Finding the biaxial strain in the (111) plane that gives CdTe (rock salt) a chosen density

The density of CdTe (rock salt) is to be brought to 7.271 g/cm³, within 0.010 g/cm³, by a suitable choice of biaxial strain in the (111) plane. The calculations use vdW-DF3-opt2 in Quantum ESPRESSO 7.5. Only the settings -1.5, -0.75, 0, +0.75 and +1.5 % are available for runs.

The first run, at +0.75 %, gives 7.145 g/cm³.

It is known that stretching a crystal usually lowers its density. As the value obtained so far is too low, the search moves to -0.75 %, and the result there is 7.240 g/cm³.

Drawing a straight line through the two latest points puts the target at roughly -1.24 %. At -1.5 %, the nearest available setting, the result is 7.290 g/cm³.

Since the results for -1.5 % and -0.75 % bracket 7.271 g/cm³ but neither is within the tolerance, no available setting meets the target. The closest result, 7.290 g/cm³, comes from -1.5 %. A linear estimate between the two puts the target at approximately -1.21 %.